The aim is to find, among 12 films with (010) faces, one with a band gap of 3.849 eV ± 0.100 eV. Candidates are calculated one by one with LDA in Quantum ESPRESSO. Earlier calculations provide the mean nearest-neighbour distance for all candidates. They are listed here.

```
candidate         crystal structure    film  mean nearest-neighbour distance (Å)
Zn3Hg2Te4Se(010)               Imm2   6.5 Å                               2.5851
HfO2(010)                    P2_1/c  10.3 Å                               2.0120
WMo4(010)                      Fmmm   6.6 Å                               2.6369
Fe3CoNiPd(010)                 Amm2   5.3 Å                               2.4170
TiVCo2Si2(010)               P2_1/m   7.2 Å                               2.2735
Sc2AlIn3N6(010)                C2/m   9.5 Å                               2.0898
Al2Ga3P5(010)                    Cm   5.7 Å                               2.3189
ZrTiO4(010)                      Pc  14.8 Å                               1.9007
Sc2TiSiO7(010)                   Cm   8.6 Å                               1.7585
PtIrGe2(010)                 Pmn2_1  11.0 Å                               2.4490
NiMo2B2(010)                   Immm   6.7 Å                               2.0164
Li3Zn2SbO6(010)                C2/m   9.0 Å                               1.9800
```

Among films with (010) faces, earlier results link a larger mean nearest-neighbour distance to a smaller band gap in most cases. We use this to choose.

The search begins with ZrTiO4(010). The calculated band gap is 2.698 eV.

The result falls short of the target. We move to Sc2TiSiO7(010), with a smaller mean nearest-neighbour distance of 1.7585 Å, and get 3.901 eV.

This crystal matches the target. No further candidates are needed.